## A screen of point defects in crystals that contain oxygen by change in volume per atom

Which of 14 point defects in crystals that contain oxygen has a change in volume per atom of 26.245 %, within 0.800 %? The change in volume per atom is calculated for one candidate at a time, with WC in GPAW 26.7.0.

Below, the distance to the site's neighbours of each candidate is given as found in earlier calculations.

| candidate | crystal structure | defect | mean distance to neighbours (Å) |
|---|---|---|---|
| LiH2BrO | Cmcm | 25% Te | 2.4439 |
| HfO2 | P4_2/nmc | 25% W | 2.0370 |
| WO2 | rutile | 25% N | 1.9733 |
| TaWO4 | Cmmm | 12.5% Br | 2.5977 |
| CaLi2SiO4 | I-42m | Ge-doped, cell of 32 atoms | 1.7757 |
| CdO | rock salt | 25% In | 2.3630 |
| LiNbO2 | P6_3/mmc | 25% Se | 2.6098 |
| CaSb2O6 | P-31m | 16.7% N | 2.0699 |
| ZnCdO2 | P3m1 | 25% N, −2.4% biaxial strain in the (0001) plane | 2.1081 |
| HfSiO4 | Cmmm | 25% Cl | 2.6476 |
| CsSbO3 | cubic perovskite | 25% Sn | 2.1336 |
| TiSi2O6 | C222 | 16.7% F | 1.7731 |
| WO3 | ReO3 type | 16.7% N | 1.9419 |
| ZnO | zinc blende | 12.5% Pb | 2.2412 |

The choice here is guided by earlier results for point defects in crystals that contain oxygen: a larger distance to the site's neighbours mostly comes with a larger change in volume per atom.

1. First in line is HfO2 with 25% W, with a calculated value of -2.668 %.
2. Since the value is too low, we turn to HfSiO4 with 25% Cl, with a larger distance to the site's neighbours of 2.6476 Å. The result is 26.033 %.

This crystal meets the target within the tolerance, which ends the search after two runs.